At which biaxial strain in the (0001) plane does the maximum zone-centre phonon frequency without LO shift of KSrCO3F (P-6m2) reach 1451.7 cm⁻¹, within 1.0 cm⁻¹? I answer this with PBEsol calculations in VASP. I can run calculations only at the following settings: -3, -2, -1 and 0 %.

Starting at 0 %, I get 1429.4 cm⁻¹. My first run used the setting at one end of the range, and its result came out too low. That leaves only settings on one side, so I ran -2 % next, which gives 1443.5 cm⁻¹.

From a straight line through the last two points, the target lies at roughly -3.2 %. I use -3 % and get 1451.3 cm⁻¹. The value is close enough to 1451.7 cm⁻¹, so I end the search after three runs.